At which biaxial strain in the (11-20) plane does the volume per atom of CdPbSeS (R3m) reach 24.255 Å³, within 0.020 Å³? Runs with PBEsol in VASP 6.6.1 answer this. The choice is limited to 0, +0.5, +1 and +1.5 %, since calculations are possible at these settings and at no others.

First, 0 %: the run gives 23.882 Å³. It is known that stretching a crystal usually gives it more volume. Because the current value is too low, the next run used +0.5 % and obtained 24.000 Å³. A linear estimate puts the target at roughly +1.58 %, so the next run is at +1.5 %, the closest setting. It gives 24.243 Å³. Since the result is within the tolerance, the search ends.

The table below lists every run described above, in the order in which they were made.

| strain (%) | volume per atom (Å³) |
|---|---|
| 0 | 23.882 |
| 0.5 | 24.000 |
| 1.5 | 24.243 |